The question considered here is which of 8 crystals of space group P6_3/mmc that contain antimony has a band gap of 0.43 eV, within 0.02 eV. The band gap is calculated for one candidate at a time with LDA in GPAW.

The mean atomic mass is already known for each candidate and is listed below:

```
candidate  mean atomic mass (u)
Na3Sb                        48
CaAuSb                      120
SrAuSb                      135
NiSb                         90
BaLiSb                       89
K3Sb                         60
BaAuSb                      152
Li3Sb                        36
```

Earlier results for crystals of space group P6_3/mmc that contain antimony show that those with a higher mean atomic mass mostly have a smaller band gap. This guides the choice of candidates. BaAuSb is calculated first and gives 0.00 eV. A lower mean atomic mass is called for, as the last value was too low. For NiSb, with a mean atomic mass of 90 u, the calculation gives 0.00 eV. This is too low, so a crystal with a lower mean atomic mass is taken next: Na3Sb, whose mean atomic mass is 48 u. It gives 0.51 eV. On a linear estimate from the two most recent results, the target corresponds to a mean atomic mass near 55 u. The closest remaining candidate is K3Sb, at 60 u. Its result is 0.43 eV. The search thus ends with this crystal, whose value matches the target of 0.43 eV within the tolerance.